# Searching films with (110) faces for a target electron affinity

The question is which of 15 films with (110) faces reaches an electron affinity of 4.628 eV, with a tolerance of 0.100 eV. RPBE calculations in VASP 6.6.1 test one candidate at a time. Before these calculations, all structures had been relaxed with PBEsol. Earlier calculations give the band gap of each candidate, as listed below.

\begin{tabular}{lrrr}
\hline
candidate & crystal structure & film & band gap (eV) \\
\hline
Ge2N2O(110) & Cmc2\_1 & 19.7 Å & 2.151 \\
SnO2(110) & rutile & 13.5 Å & 0.919 \\
ZrO2(110) & I4\_1/amd & 7.1 Å & 3.312 \\
CdTe(110) & – & 14 Å, Te at the surface & 1.404 \\
TiSnS4(110) & Imma & 7.5 Å & 0.673 \\
ZrHfO4(110) & I4\_1/a & 7.1 Å & 3.601 \\
BN(110) & zinc blende & 6.4 Å & 2.275 \\
WSiO4(110) & I4\_1md & 8.7 Å & 0.400 \\
InAs(110) & zinc blende & 10.7 Å & 0.758 \\
LiAgCl2(110) & P4/mmm & 10.7 Å & 1.609 \\
PbCl2(110) & fluorite & 7.3 Å & 3.231 \\
AlSb(110) & zinc blende & 8.7 Å & 0.723 \\
GaAs(110) & zinc blende & 6.0 Å & 0.258 \\
Cd3Te2Se(110) & – & 14 Å, Se at the surface & 1.167 \\
Pb5Se4S(110) & I4/mmm & 12.1 Å & 0.998 \\
\hline
\end{tabular}

Earlier results for films with (110) faces link band gap and electron affinity: where the band gap is larger, the electron affinity is mostly smaller. This rule guides the search.

First up is Ge2N2O(110), with a result of 4.311 eV. That lies below the target. Choosing a smaller band gap leads to LiAgCl2(110), at 1.609 eV, which gives 3.322 eV. Against expectation, the value for LiAgCl2(110) moves off target. Other factors besides band gap play a part, and the search goes on. Since the value is too low, GaAs(110) follows, with its smaller band gap of 0.258 eV. The result is 4.631 eV. This crystal is the one that was looked for, so the search ends here.